### Search of films that contain manganese for a crystal of given surface energy

Which of 13 films that contain manganese has a surface energy of 1.95 J/m², within 0.08 J/m²? I calculate the surface energy one candidate at a time with MACE-MPA-0 in MACE. I start from the mean nearest-neighbour distances of the candidates, which earlier calculations provide:

| candidate | crystal structure | film | mean nearest-neighbour distance (Å) |
|---|---|---|---|
| MnGaCo2(110) | Heusler | 4.0 Å | 2.46 |
| MnFe2Ni9(0001) | P-3m1 | 12.1 Å | 2.48 |
| MnSi(001) | P2_13 | 6.7 Å | 2.36 |
| LaMnSi(100) | P4/nmm | 6.0 Å | 2.51 |
| Nb2MnCrP2(100) | Pmn2_1 | 5.3 Å | 2.42 |
| MnCdTe2(10-10) | P-3m1 | 7.3 Å | 2.85 |
| LiMnS2(11-20) | R-3m | 5.3 Å | 2.37 |
| VMnC(100) | I-4m2 | 5.9 Å | 1.96 |
| Na2MnCl4(010) | Pbam | 6.0 Å | 2.56 |
| MnZnTe2(10-10) | P-3m1 | 14.2 Å | 2.82 |
| CaMn2Ge2(100) | I4/mmm | 3.9 Å | 2.56 |
| MnPtAs(110) | half-Heusler | 8.4 Å | 2.56 |
| NaMnSb(100) | P4/nmm | 6.5 Å | 2.77 |

For films that contain manganese, earlier results show mean nearest-neighbour distance and surface energy mostly moving in opposite directions: a larger mean nearest-neighbour distance usually means a lower surface energy. I pick candidates accordingly. My first run is for LaMnSi(100). The surface energy is 0.93 J/m². That is too low, so I turn to a crystal with a smaller mean nearest-neighbour distance: MnSi(001), at 2.36 Å. It gives 1.97 J/m². MnSi(001) meets the target with 1.97 J/m², after two runs.